Finding the biaxial strain in the (010) plane that gives Cu5Pd (C2/m) a target mean nearest-neighbour distance

I searched for the biaxial strain in the (010) plane at which the mean nearest-neighbour distance of Cu5Pd (C2/m) comes to 2.5327 Å, with a tolerance of 0.0010 Å, running MEAM in LAMMPS. For this I'm restricted to runs at -0.8, 0, +0.8 and +1.6 %.

My first run was at 0 %, which gives 2.5413 Å.

The current value is too high. I went to -0.8 % because stretching a crystal usually moves its atoms apart, and that run returned 2.5328 Å. This is close enough to 2.5327 Å, so no further runs were needed.